For GaIn3SbP3 (R3m), the biaxial strain in the (0001) plane giving a maximum zone-centre phonon frequency without LO shift of 306.8 cm⁻¹ (within 0.4 cm⁻¹) is determined by PET-OMAD-S calculations in UPET 0.3.1. The available settings are limited to -1.5, -1, -0.5 and 0 %.

We start at −1.5 % and obtain 314.1 cm⁻¹. With the value of the first run too high at the extreme setting, the search can proceed in one direction only. It continues with −1 %, giving 309.3 cm⁻¹. The direction was right, the step too short. A run further on, at −0.5 %, gives 307.0 cm⁻¹. This lies within the tolerance, and the search is complete.